A crystal with a chosen density of states near the Fermi level among films that contain vanadium

Candidates from a set of 11 films that contain vanadium are calculated one at a time with PBE in VASP, until one shows a density of states near the Fermi level of 1.0 states/eV per atom within 0.1 states/eV per atom.

We collect the mean nearest-neighbour distance of the candidates, taken from earlier calculations, in the following table.

| candidate | crystal structure | film | mean nearest-neighbour distance (Å) |
|---|---|---|---|
| VWO4(100) | Cmmm | 10.0 Å | 1.905 |
| VAlC2(11-20) | P3m1 | 5.1 Å | 1.877 |
| Ta3V2N5(10-10) | – | 8 Å, V at the surface | 2.049 |
| HfVSi4(010) | Amm2 | 3.6 Å | 2.456 |
| VMnO4(100) | – | 10 Å, O at the surface | 1.851 |
| V2SO3(100) | – | 9 Å, S at the surface | 1.920 |
| VFe(110) | CsCl type | 6.1 Å | 2.420 |
| VC(001) | rock salt | 10.4 Å | 2.018 |
| VB(110) | rock salt | 10.6 Å | 2.107 |
| VP(10-10) | NiAs type | 5.4 Å | 2.353 |
| HfTiVN3(010) | Imm2 | 6.5 Å | 2.073 |

In earlier results for films that contain vanadium, the density of states near the Fermi level is mostly higher where the mean nearest-neighbour distance is larger. This guides which candidate we examine next.

For VMnO4(100), the first candidate, we obtain a density of states near the Fermi level of 0.2 states/eV per atom.

The value falls short of the target, and we choose VFe(110), whose mean nearest-neighbour distance is larger at 2.420 Å. It gives 1.0 states/eV per atom.

This crystal therefore matches the target of 1.0 states/eV per atom, and the search stops after two runs.